At which biaxial strain in the (111) plane does CdS (zinc blende) reach a phonon-limited electron mobility at 300 K normal to the strained plane of 369.89 cm²/(V s), within 2.00 cm²/(V s)? I worked this out with PBEsol calculations in Quantum ESPRESSO 7.5. Mobilities combine HSE06 bands (VASP) with GGA electron–phonon couplings (Quantum ESPRESSO). Keep in mind that the calculations can only be done at -1, 0, +1 and +2 %.

At -1 %, the first result was 399.53 cm²/(V s). After the first result came back too high at an end of the range, the search could only go one way. +1 % was next in line and returned 370.15 cm²/(V s). Since that falls inside the tolerance, no further runs were needed. In total it took two runs.